# Search over biaxial strain in the (10-10) plane for the wanted strain normal to the plane of AlAgS2 (P3m1)

The question for AlAgS2 (P3m1) is at which biaxial strain in the (10-10) plane its strain normal to the plane reaches 0.60 %, within 0.09 %. We are answering it with r2SCAN calculations in the unnamed code. We can carry out the calculations at -1, -0.5, +0.5 and +1 %, and at no other settings.

We started at −1 % and got 0.84 %.

So far the result is too high. Since a crystal that is stretched in a plane usually gets thinner across it, we moved to +0.5 % next, and that gave −0.35 %.

The linear estimate from the two most recent runs is about −0.70 %, so we went to the nearest available setting, −0.5 %. That gives 0.40 %.

Between the neighbouring settings −1 % and −0.5 % lies the target of 0.60 %, and neither result lands within the tolerance. The nearest is −0.5 % at 0.40 %. For reference, a straight line through both results hits 0.60 % at about −0.73 %.